For Cu3Pt2 (R-3m), we search for the biaxial strain in the (11-20) plane that brings the mean nearest-neighbour distance to 2.605 Å, within 0.003 Å. Each run uses PBE in Quantum ESPRESSO. The available runs use -1, 0, +1 and +2 %, and nothing lies in between.

The search begins at 0 %, which gives 2.586 Å. At this point the value is too low. The next run uses +2 %, because stretching a crystal usually moves its atoms apart, and it gives 2.613 Å.

Drawing a straight line through the last two results, we expect the target at about +1.4 %. The closest setting we can use is +1 %, which yields 2.603 Å. This meets the target of 2.605 Å within the tolerance, after three runs in total.